Here we search 11 crystals that contain sodium for a maximum zone-centre phonon frequency without LO shift of 398.6 cm⁻¹, allowing 10.0 cm⁻¹. The calculations use PET-OMAD-S in UPET 0.3.1 and treat one candidate at a time. From earlier calculations, the volume per atom of each candidate is already known. The values are listed below.

```
candidate            volume per atom (Å³)
NaZn2 (P6/mmm)                     17.860
NaSbTe2 (R-3m)                     31.114
Na3As2PBr2 (Fmm2)                  29.111
NaSnN (P6_3mc)                     17.356
NaTl2RhF6 (Fm-3m)                  15.260
Na2Mg3P2S (P4/mmm)                 18.817
NaBiO2 (C2/c)                      15.250
NaHg2 (cubic Laves)                25.057
Na2CdSnTe4 (I-42m)                 29.663
Na2ZnSnSe3S (Cm)                   24.866
KNaHgTe2 (P-4m2)                   36.318
```

Earlier results for crystals that contain sodium show that those with a larger volume per atom mostly have a lower maximum zone-centre phonon frequency without LO shift. We use this to guide the choice of candidates.

We begin with NaHg2, which gives 136.8 cm⁻¹.

That lies below the target, so we look for a smaller volume per atom. The choice is NaBiO2, whose volume per atom is 15.250 Å³, and the result is 444.8 cm⁻¹.

The last two results give a linear estimate. The target should lie at a volume per atom of about 16.721 Å³. Among those left, NaSnN is closest at 17.356 Å³. It yields 532.8 cm⁻¹.

The calculation for NaSnN moved away from the target. This shows that the volume per atom is not the only thing that counts, and we continue. Since the value is too high, the next candidate should have a larger volume per atom. We take Na2ZnSnSe3S, with 24.866 Å³, which gives 301.0 cm⁻¹.

This is too low, so we turn to a crystal with a smaller volume per atom: Na2Mg3P2S, whose volume per atom is 18.817 Å³. It gives 405.4 cm⁻¹.

With this, the target of 398.6 cm⁻¹ is met, and the search among the crystals ends.